Which of the crystals of four elements comes closest to the wanted Debye temperature

Which of 12 crystals of four elements has a Debye temperature of 538.3 K, within 10.0 K? To find out, we calculate the Debye temperature for one candidate after another with PBEsol in the unnamed plane-wave code. We start from the volume per atom of each candidate, which earlier calculations provide, as shown in the following table.

```
candidate          volume per atom (Å³)
ZrMo3CN3 (Amm2)                  10.434
YSc2In2N5 (P1)                   12.360
Ba2FePbO6 (Fm-3m)                13.687
Ti2VC2N (I4mm)                    9.299
MgCu3Se2S2 (P3m1)                19.540
Na2AlGaS4 (I-4)                  22.360
TiMnRhGe (F-43m)                 12.905
Ba2AgSbO6 (I4/m)                 14.395
AlRhRuMo (P4mm)                  13.742
LuSc2AlO6 (P-6m2)                11.841
SrBiSbO6 (P312)                  15.231
Ba2InOsO6 (Fm-3m)                13.763
```

The choice is guided by a pattern seen in earlier results for crystals of four elements: a larger volume per atom mostly comes with a lower Debye temperature.

1. The first candidate is Ti2VC2N, and its Debye temperature comes out as 971.0 K.
2. That is too high, so a crystal with a larger volume per atom is next: SrBiSbO6, whose volume per atom is 15.231 Å³. It gives 343.5 K.
3. Drawing a straight line through the two latest results suggests a volume per atom of roughly 13.389 Å³. The closest remaining crystal is Ba2FePbO6, at 13.687 Å³, which yields 424.2 K.
4. From a straight line through the previous two points, the target should correspond to a volume per atom near 11.504 Å³. LuSc2AlO6, with 11.841 Å³, is the closest candidate left and comes out at 511.3 K.
5. The linear estimate from the last two results is a volume per atom of about 11.269 Å³, so we take ZrMo3CN3, whose volume per atom of 10.434 Å³ is nearest among those left. It gives 538.6 K.

That does it: ZrMo3CN3 comes out at 538.6 K, within the tolerance of the target, after five runs altogether.